## Finding a target density among crystals that contain niobium

Which of 13 crystals that contain niobium has a density of 8.0 g/cm³, within 0.4 g/cm³? The density is calculated with AM05 in SIESTA, one candidate at a time. Listed below: the known mean atomic mass of all candidates.

```
candidate          mean atomic mass (u)
TaNb2W5 (I4/mmm)                 160.75
LiNbO3 (R3c)                      29.57
CaNbO3 (R-3c)                     36.20
NbSi2 (Fddd)                      49.69
Zr2TaNbN4 (Cm)                    64.04
NbW2CN2 (P-6m2)                   83.44
Li2TaNbO6 (R3)                    38.37
Nb2W3 (Fmmm)                     147.47
NbMoN2 (P-3m1)                    54.22
KLaNb2O6 (P4/mmm)                 45.98
NbMoCN (P3m1)                     53.72
ZrNbN2 (C2/m)                     53.04
Nb2O5 (Pmmn)                      37.97
```

For crystals that contain niobium, a higher mean atomic mass has mostly gone with a higher density in earlier results. The choice is guided by that.

For KLaNb2O6, the first candidate, the density is 5.9 g/cm³. That is too low, so a crystal with a higher mean atomic mass is next: Zr2TaNbN4, whose mean atomic mass is 64.04 u. It gives 9.6 g/cm³. From the last two results, a straight line points to a mean atomic mass near 56.23 u. Running NbMoN2, at 54.22 u, gives 8.8 g/cm³. Drawing a straight line through the last two points suggests a mean atomic mass of roughly 44.40 u, so NbSi2 (49.69 u) is next. It gives 5.8 g/cm³. Since the result falls short of the target, NbMoCN follows, with a higher mean atomic mass of 53.72 u, and yields 8.5 g/cm³. That is too high, so a crystal with a lower mean atomic mass is next: ZrNbN2, whose mean atomic mass is 53.04 u. It gives 7.9 g/cm³. This is the crystal that was looked for. It meets 8.0 g/cm³, and the search needed six runs.